The search covers 14 crystals of four elements, looking for a mean nearest-neighbour distance of 2.39 Å within 0.03 Å. I calculated the mean nearest-neighbour distance for one candidate at a time, with PW91 in SIESTA. For each candidate, the mean atomic mass is already known, as listed below.

| candidate | structure | mean atomic mass (u) |
|---|---|---|
| K2TaNbO6 | R3m | 44.80 |
| BaSrHf2O6 | Fm-3m | 67.79 |
| TaCoSi2Ge2 | R3m | 73.55 |
| Cs4TaBiH12 | P-3m1 | 51.87 |
| La2BeAs2Te | P-6m2 | 94.05 |
| MgZnAl4O8 | F-43m | 23.26 |
| MgCd4Te2Se3 | R3m | 96.61 |
| Li2MnCoO4 | I-4m2 | 23.97 |
| Sr3ZrSn2O9 | Cmmm | 49.03 |
| ZrHfCN | P3m1 | 73.93 |
| LiCr4SbO8 | I-4m2 | 33.19 |
| Lu2YScO6 | R32 | 57.98 |
| Sr3ZrHf2O9 | Cmmm | 57.00 |
| BeCd2HgSe4 | Pm | 93.79 |

Among crystals of four elements, a higher mean atomic mass has mostly gone with a larger mean nearest-neighbour distance in earlier results. I used that to guide the choice.

1. I started with LiCr4SbO8, which gives 2.02 Å.
2. Too low, so the next choice is a crystal whose mean atomic mass is higher. That is TaCoSi2Ge2, at 73.55 u, and it comes out at 2.40 Å.

This is close enough to the target of 2.39 Å, so the search ends here, after two runs.